# Selection of a crystal with a prescribed effective hole mass from crystals of space group Fm-3m

This record addresses the following question: which of 8 crystals of space group Fm-3m has an effective hole mass of 0.297 mₑ, within 0.030 mₑ? The effective hole mass is calculated for one candidate at a time with PBEsol in SIESTA.

The band gap of each candidate is known from earlier calculations and is listed below.

```
candidate	band gap (eV)
K2AgBiCl6	1.605
BaSrZr2O6	3.120
LaScAl2O6	1.800
Rb2AgBiCl6	1.615
ZnAg6Cl8	1.186
Cs2PdF6	2.176
Cs2AgBiCl6	1.630
Na2AgSbBr6	0.620
```

Earlier results for crystals of space group Fm-3m show that those with a larger band gap mostly have a larger effective hole mass. This guides the choice of the next candidate.

LaScAl2O6 is taken first. Its effective hole mass comes out as 0.713 mₑ.

As the result exceeds the target, the next candidate should have a smaller band gap. K2AgBiCl6, with 1.605 eV, yields 0.381 mₑ.

The value is above the target. Next comes a crystal with a smaller band gap: ZnAg6Cl8, at 1.186 eV. Its result is 0.669 mₑ.

The result for ZnAg6Cl8 does not follow the rule of thumb and lies further from the target. The band gap alone is thus an incomplete guide. To bring the result down, a crystal with a smaller band gap is chosen, namely Na2AgSbBr6 at 0.620 eV, and it yields 0.288 mₑ.

The result is close enough to 0.297 mₑ, so this is the crystal that was looked for. The search took four runs.